This section concerns the biaxial strain in the (001) plane needed for the volume per atom of Cu2ZnSnSe4 (I-4) to reach 22.916 Å³, within a tolerance of 0.030 Å³. I ran PBEsol calculations in GPAW 26.7.0 at successive settings. Calculations can be carried out only at the following settings: -1.2, 0, +1.2 and +2.4 %.

I began at 0 % and obtained 22.725 Å³. It is known that stretching a crystal usually gives it more volume. As my value so far was too low, I moved to +1.2 %, where the calculation gave 22.914 Å³. This lies within the tolerance around the target of 22.916 Å³, so I ended the search after two runs.